**Which share of Pt replaced by Pd gives La3Pt2 (R-3) the formation energy we want**

The question here is at which share of Pt replaced by Pd the formation energy of La3Pt2 (R-3) reaches -0.941 eV/atom, within 0.020 eV/atom. We answer it with r2SCAN calculations in VASP. Runs can only be done at the following settings: 0, 33.3, 66.7, 83.3 and 100 %.

Our first run is at 66.7 %, with a result of -0.819 eV/atom. That is too high, and from one run we cannot tell which way to go, so the second run is at 0 %. It gives -1.075 eV/atom. The last two runs, joined by a straight line, point to about 35 %. So we take 33.3 %, the closest available setting, which gives -0.948 eV/atom. With that, the result is inside the tolerance and no further runs are needed.